Calculations with VASP 6.6.1, using PBEsol, are employed to determine the biaxial strain in the (11-20) plane at which the mean nearest-neighbour distance of Zr2Nb3C2N3 (R3m) equals 2.2234 Å to within 0.0010 Å. Calculations are, however, available only at -2, -1, 0, +1 and +2 %, so the answer must be drawn from these settings alone.

At -1 %, the calculation yields 2.2041 Å. It is known that stretching a crystal usually moves its atoms apart. As the result obtained so far is too low, the search moves accordingly to 0 %, where the value is 2.2241 Å. The target of 2.2234 Å is thereby met to within the tolerance, and the search stops here. An interpolation between the calculated points puts the exact value of 2.2234 Å at roughly -0.04 %.